### Using the pressure to bring the Fermi velocity of CuPt (R-3m) to a wanted value

Suppose we need CuPt (R-3m) with a Fermi velocity of 7.779 ×10⁵ m/s, within 0.010 ×10⁵ m/s. Which pressure achieves this? Calculations with PBEsol in VASP 6.6.1 will tell. Calculations are available only at the following settings: 0, 3, 6, 9 and 12 GPa.

A first calculation at 0 GPa returns 7.490 ×10⁵ m/s. Since the opening run sat at an end of the available settings and fell short of the target, the search can move in one direction only. The next candidate is 6 GPa, which yields 7.642 ×10⁵ m/s.

The linear estimate from the last two runs is about 11.4 GPa. Taking the nearest setting, 12 GPa, we find 7.781 ×10⁵ m/s. That value lies close enough to the target of 7.779 ×10⁵ m/s, and the search stops after three runs.